## Adjusting share of Si replaced by Ge to reach a chosen mean nearest-neighbour distance in Pt2Si (P-62m)

The task was to determine at which share of Si replaced by Ge Pt2Si (P-62m) has a mean nearest-neighbour distance of 2.476 Å to within 0.003 Å. I answered it with r2SCAN runs in GPAW. Only the settings 0, 33.3, 66.7 and 100 % are open to me for calculations.

I began with a run at 33.3 %, which gave 2.462 Å.

With the value too low and only one run done, I chose 66.7 % as a probe. It gave 2.475 Å.

The result lies within the tolerance of the target, so no further runs are needed.